Among 9 crystals of space group Pm-3m, we want one whose band gap comes to 4.0 eV, within 0.1 eV. The calculations use HSE06+D3(BJ) in VASP 6.6.1, one candidate at a time. The crystal structures themselves come from an earlier relaxation with PBEsol, a separate method.

Here is the mean atomic mass of each candidate, which is already known:

```
candidate	mean atomic mass (u)
Sr4TeS3	72
Li8Se3O	26
NaLi3F4	15
Sr3SbN	80
Ca3SbAs	63
K3AuO	66
Ca4SO3	30
Li8SeS3	19
Li8SeO3	15
```

Earlier results for crystals of space group Pm-3m show that those with a higher mean atomic mass mostly have a smaller band gap. We use this to guide our choice.

Our first candidate, Sr4TeS3, gives 3.0 eV. That is too low, so next we try a crystal with a lower mean atomic mass: Ca3SbAs, whose mean atomic mass is 63 u. It gives 1.1 eV. This time the rule of thumb did not work: the result for Ca3SbAs moved away from the target. Other things besides the mean atomic mass matter, and the search goes on. Since the result is too low, the next candidate should have a lower mean atomic mass. We take Li8Se3O (26 u) and get 3.4 eV. To bring the value up, we go to a crystal with a lower mean atomic mass: Li8SeS3, at 19 u. This gives 4.0 eV. So this is the crystal we were looking for, and the search stops here after four runs.